Selecting from crystals that contain cadmium by maximum zone-centre phonon frequency without LO shift

Among 11 crystals that contain cadmium, a crystal with a maximum zone-centre phonon frequency without LO shift of 163.21 cm⁻¹, within 20.00 cm⁻¹, was sought. Candidates were calculated one after another with SevenNet-l3i5 in SevenNet. The bulk modulus of each candidate was already known from earlier calculations and is listed below.

| candidate | structure | bulk modulus (GPa) |
|---|---|---|
| BaSrCdP2 | Cmc2_1 | 40.5 |
| MgScGa3CdO8 | R3m | 150.8 |
| Cd3Ni4Si3 | Pm | 100.0 |
| CaCdGeP2 | P6_3mc | 40.6 |
| CdPbSe2 | R-3m | 58.3 |
| CdSe | zinc blende | 44.6 |
| Mg3Cd3SeS5 | P3m1 | 51.8 |
| CdHg4S5 | Imm2 | 50.4 |
| MgCd5Se3S3 | P3m1 | 48.9 |
| MgCdSn2O6 | R3 | 131.9 |
| Zn3Cd2Te2S3 | R3m | 49.3 |

For crystals that contain cadmium, a higher bulk modulus had mostly coincided with a higher maximum zone-centre phonon frequency without LO shift in earlier results, so candidates were selected with this in mind. The search began with Cd3Ni4Si3, which gave 390.42 cm⁻¹. As the result lay above the target, CdSe was taken next for its lower bulk modulus of 44.6 GPa, and it gave 161.52 cm⁻¹. The search therefore ended with this crystal, which came within the tolerance of the target.